Calculations with PBE in GPAW are used to find the share of Ge replaced by Si at which GeP (single layer) has a formation energy of -0.1282 eV/atom, to within 0.0060 eV/atom. No settings other than 0, 16.7, 66.7, 83.3 and 100 % were considered in the runs.

At 100 %, the first run yields -0.1687 eV/atom. The first run was made at the extreme setting and gave a value that is too low, so only settings on one side remain. The next run, at 66.7 %, gives -0.1116 eV/atom. A linear estimate from the last two runs places the target at about 76 %, so the nearest available setting, 83.3 %, is used. It gives -0.1393 eV/atom. No available setting gives a value within the tolerance. The target of -0.1282 eV/atom lies between the results for 66.7 % and 83.3 %, which are neighbours. Of these, 83.3 % is closer, at -0.1393 eV/atom, and a linear estimate places the target at about 77 %.